Take SbAsTe2Se (single layer). We change its biaxial strain in its plane until the mean nearest-neighbour distance is 2.9163 Å, within 0.0060 Å. The calculations are PBEsol, done in VASP. Nothing between the listed points is computed. The available settings are 0, +1.5, +3 and +6 %.

The first run is at +3 %. It gives 2.8987 Å.

The value came out too low. What we know is that stretching a crystal usually moves its atoms apart. So +6 % is the sensible next step. It gives 2.9292 Å.

The target 2.9163 Å lies between the results for +3 % and +6 %. These two are neighbours among the settings. Neither result is within the tolerance. The closest is +6 %, with 2.9292 Å. A straight line between the two results reaches the target at about +4.7 %.